Selection of crystals that contain selenium by width of the top valence band

Starting from 9 crystals that contain selenium, candidates were calculated one by one with r2SCAN+rVV10 in the unnamed code to find one with a width of the top valence band of 1.57 eV, within 0.02 eV. For each candidate, the shortest interatomic distance from earlier calculations is given here.

| candidate | structure | shortest distance (Å) |
|---|---|---|
| WSe2 | 2H-MoS2 type | 2.530 |
| GaSe | P6_3/mmc | 2.431 |
| GeSe | GeS type | 2.557 |
| MoSe2 | 2H-MoS2 type | 2.528 |
| Bi2Te2Se | R-3m | 3.042 |
| Bi2Se3 | tetradymite | 2.853 |
| SnSe | GeS type | 2.757 |
| SnSe2 | CdI2 type | 2.713 |
| InSe | P6_3/mmc | 2.643 |

Among crystals that contain selenium, a larger shortest interatomic distance mostly went with a smaller width of the top valence band in earlier results, and the search made use of this.

InSe was taken as the first candidate. Its width of the top valence band was 1.76 eV. This was too high, so a crystal with a larger shortest interatomic distance came next: SnSe, with a shortest interatomic distance of 2.757 Å. It gave 1.54 eV. A straight line through the last two results put the target at a shortest interatomic distance of about 2.741 Å. Of the crystals left, SnSe2 came nearest (2.713 Å), and it gave 1.56 eV. This crystal met the target of 1.57 eV and was therefore the one sought.